This search looks for the biaxial strain in the (001) plane at which the density of Ti4CN3 (Cmmm) equals 5.20 g/cm³, to within 0.01 g/cm³. All runs are done with CHGNet 0.3.0 in the chgnet package. Runs can only be done at -2, -1, 0, +1 and +2 %.

The search starts at 0 %. The result is 5.24 g/cm³. The current result is too high, and stretching a crystal usually lowers its density. The search therefore continues with +2 %, which gives 5.15 g/cm³.

A straight line through the last two runs reaches the target at about +0.9 %. The nearest available setting is +1 %, which gives 5.20 g/cm³. That lies within the tolerance around the target of 5.20 g/cm³. The search stops here.